The aim is the biaxial strain in the (100) plane at which the strain normal to the plane of MgTaNbO6 (P-42_1m) comes to 1.6 %, within 0.3 %. The runs use PBEsol in the unnamed plane-wave code. No setting other than -3, -1.5, +1.5 and +3 % can be run.

At +3 %, the first run yields -3.3 %. It is known that a crystal that is stretched in a plane usually gets thinner across it. The value so far is too low, so the search continues with +1.5 %, which yields -1.7 %.

By a linear estimate the target lies at about -1.6 %. The run at -1.5 %, the nearest setting, gives 1.7 %. This is within the tolerance, so the search ends.

The runs, in the order performed, are as follows.

```
strain (%)  normal strain (%)
3                        -3.3
1.5                      -1.7
-1.5                      1.7
```